This section asks what strain along [001] under uniaxial stress brings the uniaxial stress of GaIn2N3 (Cm) to −2.27 GPa. A tolerance of 0.40 GPa applies, and the calculations use PET-MAD-S 1.6+D3(BJ) in UPET. No settings other than -2.4, -1.2, +1.2 and +2.4 % can be run.

At +1.2 %, the first calculation gives 2.06 GPa. Because more stretching needs more tensile stress, the search can respond to a value that is too high in a definite way. It continues with −2.4 %. That run gives −3.94 GPa.

A linear estimate based on the two most recent runs gives about −1.4 %. The nearest setting available is −1.2 %, and the result there is −2.00 GPa. This meets the target of −2.27 GPa within the tolerance. Three runs were needed in total.